Goal: pick, from 15 crystals of space group P4/nmm, a crystal with a linear thermal expansion coefficient at 300 K of 23.9 ×10⁻⁶/K within 1.0 ×10⁻⁶/K. The linear thermal expansion coefficient at 300 K comes from PET-OMAD-S runs in UPET 0.3.1, one candidate at a time. Earlier calculations give the Debye temperature of each candidate, as listed below.

<table>
<tr><th>candidate</th><th>elastic Debye temperature (K)</th></tr>
<tr><td>HfGeSe</td><td>327.80</td></tr>
<tr><td>CsLiSe</td><td>193.70</td></tr>
<tr><td>KLiSe</td><td>263.91</td></tr>
<tr><td>TaRuN</td><td>485.36</td></tr>
<tr><td>KZnSb</td><td>193.61</td></tr>
<tr><td>KCdSb</td><td>170.66</td></tr>
<tr><td>TaMo</td><td>292.52</td></tr>
<tr><td>CaAgTeF</td><td>237.96</td></tr>
<tr><td>YAgSb2</td><td>245.39</td></tr>
<tr><td>HfSiO</td><td>472.60</td></tr>
<tr><td>NaAlSi</td><td>387.08</td></tr>
<tr><td>NaFeAs</td><td>319.33</td></tr>
<tr><td>ZrSiS</td><td>528.56</td></tr>
<tr><td>TaMoN</td><td>501.18</td></tr>
<tr><td>RuWN</td><td>448.02</td></tr>
</table>

Earlier results show a trend within crystals of space group P4/nmm. A higher Debye temperature mostly comes with a smaller linear thermal expansion coefficient at 300 K, which points to the next candidate.

We start with NaAlSi, which gives 21.1 ×10⁻⁶/K.

That is too low, so the next candidate has a lower Debye temperature: HfGeSe, at 327.80 K. It gives 10.1 ×10⁻⁶/K.

Contrary to the guiding rule, HfGeSe lands further from the target. The Debye temperature does not decide the outcome alone, and we go on. To raise the value, we pick a crystal with a lower Debye temperature, KCdSb at 170.66 K. It gives 29.3 ×10⁻⁶/K.

The linear estimate from the last two results points to a Debye temperature near 214.86 K. We take CsLiSe (193.70 K), the nearest of those left, and get 28.3 ×10⁻⁶/K.

A straight line through the last two results puts the target at a Debye temperature of about 295.08 K. The closest remaining candidate is TaMo, at 292.52 K, and it gives 5.8 ×10⁻⁶/K.

Below target. Next comes CaAgTeF, with a lower Debye temperature (237.96 K), and the result is 24.3 ×10⁻⁶/K.

That value meets the target, which identifies this crystal and ends the search.